A search of crystals of space group R3m that contain phosphorus for a specified mean nearest-neighbour distance

We sought, among 12 crystals of space group R3m that contain phosphorus, a crystal with a mean nearest-neighbour distance of 2.45 Å to within 0.02 Å. Candidates were calculated one after another with PBE using VASP 6.6.1. The candidates and their previously known mean atomic mass are as follows.

| candidate | mean atomic mass (u) |
|---|---|
| Al4GaP5 | 33 |
| Ti2AlPd2P | 61 |
| Cr3PO7 | 27 |
| AlInAsP | 62 |
| Ga3Sb2As4P | 78 |
| GaSbAsP | 74 |
| Hg2PBr | 128 |
| In5As4P | 90 |
| Hg2PF | 113 |
| Fe2PBr | 56 |
| Hg2PCl | 117 |
| Al8P7N | 28 |

Earlier results establish a tendency within crystals of space group R3m that contain phosphorus: those with a higher mean atomic mass mostly have a larger mean nearest-neighbour distance. The candidates were chosen with this in mind.

The search started with Hg2PF, whose mean nearest-neighbour distance comes out as 2.50 Å.

Since the result is too high, In5As4P, whose mean atomic mass is lower at 90 u, was calculated next, giving 2.65 Å.

Contrary to the rule of thumb, the result for In5As4P moved away from the target, indicating that the mean atomic mass is not the only factor. To lower the result, we selected a crystal with a lower mean atomic mass: AlInAsP, at 62 u. Its calculation yields 2.45 Å.

With the tolerance met, this crystal is identified as the one sought.